The question for MoO3 (P2_1/m) is at which biaxial strain in the (001) plane its volume per atom reaches 12.206 Å³, within 0.007 Å³. We answer it with r2SCAN+rVV10 calculations in VASP. Runs exist for -1.5, -1, -0.5 and 0 % and for no other settings, so the question has to be answered on this grid.

The first run, at 0 %, gives 12.300 Å³. As stretching a crystal usually gives it more volume, and the present value is too high, the search moves towards -0.5 %. With this setting we obtain 12.262 Å³. We continue in the same direction to -1 %, since the last step did not go far enough, and obtain 12.228 Å³. Drawing a straight line through the last two results, we expect the target near -1.32 %. We run the closest available setting, -1.5 %, and obtain 12.194 Å³. At this point the target of 12.206 Å³ is bracketed by the neighbouring settings -1.5 % and -1 %, yet both results still miss the tolerance. The closest result belongs to -1.5 %, namely 12.194 Å³. If we join the two results by a straight line, it crosses the target at about -1.32 %.